# Density of HfTiO4 (P2_1/m) as a function of pressure

The target is a density of 7.650 g/cm³ for HfTiO4 (P2_1/m), with a tolerance of 0.010 g/cm³. The setting varied is pressure, and each point is calculated with PET-MAD-S 1.6+D3(BJ) in UPET 0.3.1. The accessible settings are limited to 0, 1.5, 3 and 6 GPa.

We start at 6 GPa and obtain 7.806 g/cm³. The current value is too high. It is known that pressure raises the density. Accordingly, 1.5 GPa comes next and yields 7.619 g/cm³. The target lies between the results at 1.5 GPa and 6 GPa, so the next run is at 3 GPa, between them. It gives 7.684 g/cm³. No available setting reaches the target of 7.650 g/cm³ within the tolerance. The target lies between the results at the neighbouring settings 1.5 GPa and 3 GPa, but neither is close enough. The closest is 1.5 GPa, with 7.619 g/cm³. A straight line between the two results reaches 7.650 g/cm³ at about 2.2 GPa.